Finding the shear strain between [11-20] and [1-100] at which KNbO3 (R3m) reaches a target mean nearest-neighbour distance

Calculations with PBEsol in the unnamed code are used to find the shear strain between [11-20] and [1-100] at which the mean nearest-neighbour distance of KNbO3 (R3m) equals 2.0589 Å to within 0.0006 Å. Within this work, runs are possible at 0, +1.5, +3 and +4.5 % and at no other settings.

Starting at 0 %, the calculation gives 2.0700 Å. A value that is too high at an end of the range leaves just one direction to go. So the search moves to +1.5 %. This run gives 2.0647 Å. The last two runs, joined by a straight line, place the target at about +3.1 %. At +3 %, the nearest setting to that, the result is 2.0607 Å. Although the last step moved toward the target, it fell short, and +4.5 % is tried next, giving 2.0589 Å. With this value inside the tolerance, the search is complete after four runs.